The question is which of 8 crystals of three elements has an effective electron mass of 0.32 mₑ, within 0.03 mₑ. I calculate the effective electron mass for one candidate at a time with WC in SIESTA. Before these calculations, I had relaxed the crystal structures with HSE06. Earlier calculations give the following band gap for the candidates.

| candidate | structure | band gap (eV) |
|---|---|---|
| VTlF8 | Amm2 | 1.607 |
| LiTaO3 | R3c | 3.735 |
| GaAgO2 | R-3m | 0.633 |
| NaTaO3 | R3c | 2.719 |
| ZnSnO3 | R3c | 1.358 |
| Ba3Lu2O6 | I4/mmm | 2.400 |
| BaTiO3 | Amm2 | 2.325 |
| CdSiP2 | I-42d | 1.279 |

In earlier results for crystals of three elements, the ones with a larger band gap have mostly shown a larger effective electron mass. This guides which candidate I try next.

1. For the first candidate, VTlF8, the result is 0.48 mₑ.
2. Since the result exceeds the target, I choose CdSiP2, with a smaller band gap of 1.279 eV. It yields 0.34 mₑ.

This crystal is the one I was looking for, so the search ends here.